Among 14 crystals that contain indium, we look for a crystal whose band gap equals 1.742 eV within 0.080 eV. Each candidate is calculated in turn with PBEsol+D3 in GPAW. The structures come from a prior relaxation with PBEsol. We list the known mean atomic mass of all candidates below.

\begin{tabular}{lr}
\hline
candidate & mean atomic mass (u) \\
\hline
GaIn3As3P (Pmm2) & 83.7 \\
Al3InP4 (P-4m2) & 40.0 \\
InAuTeSe (P4mm) & 129.6 \\
CuInS2 (I-42d) & 60.6 \\
Al3InCd2O8 (Cm) & 39.2 \\
Al2GaInSe6 (Pm) & 71.2 \\
MgIn2Se2S2 (C2) & 68.0 \\
InSe (Pnnm) & 96.9 \\
AlGaInAs3 (Imm2) & 72.7 \\
GaInP2 (I-42d) & 61.6 \\
AlGaIn2O6 (R3) & 42.2 \\
Al2GaInN4 (Cm) & 36.8 \\
Al3InN4 (Pm-3m) & 31.5 \\
GaInSbP (Pm) & 84.3 \\
\hline
\end{tabular}

For crystals that contain indium, earlier results link a higher mean atomic mass to a smaller band gap in most cases, which directs the search. We start with Al2GaInSe6, whose band gap comes out at 0.768 eV. To bring the value up, we select Al2GaInN4, whose mean atomic mass of 36.8 u is lower, and obtain 1.715 eV. This crystal therefore matches the target of 1.742 eV, and the search stops after two runs.